### Screening of films that contain palladium with respect to maximum atomic spin moment

Among 12 films that contain palladium, the one with a maximum atomic spin moment of 1.97 μB, within 0.10 μB, was sought. The maximum atomic spin moment was calculated for one candidate at a time at the PBE level with the unnamed plane-wave code.

For each candidate, the density of states near the Fermi level obtained in earlier calculations is summarized in the table below.

| candidate | crystal structure | film | DOS within 0.2 eV of the Fermi level (states/eV per atom) |
|---|---|---|---|
| Co3PdIr3Si3Ge2(100) | – | 14 Å, Pd at the surface | 0.57 |
| MnZnPd4(010) | P2_1/m | 8.3 Å | 0.36 |
| NiPd5(10-10) | P-3m1 | 4.8 Å | 1.80 |
| Ni2PdPt(110) | Pmmm | 8.7 Å | 1.62 |
| FePd(10-10) | R-3m | 5.5 Å | 0.93 |
| Fe3CoPd(0001) | – | 8 Å, Pd at the surface | 0.98 |
| Co2PdPt(110) | Pmmm | 6.5 Å | 1.18 |
| CoPd(100) | C2/m | 8.7 Å | 1.28 |
| MnCo2Pd(110) | P4mm | 7.8 Å | 0.88 |
| Ni2Pd(11-20) | P-3m1 | 5.3 Å | 1.86 |
| PdPtRh(0001) | – | 14 Å, Pt at the surface | 2.01 |
| Fe2CoPd(110) | P4/mmm | 5.8 Å | 0.72 |

Earlier results for films that contain palladium show that those with a higher density of states near the Fermi level mostly have a smaller maximum atomic spin moment. This trend was used to guide the choice of candidates.

1. A value of 0.89 μB was obtained for the first candidate, Ni2Pd(11-20).
2. Since the value fell short of the target, CoPd(100), with a lower density of states near the Fermi level of 1.28 states/eV per atom, was calculated next, yielding 2.02 μB.

Agreement within the tolerance was thereby obtained, and the search among the crystals was ended after two runs.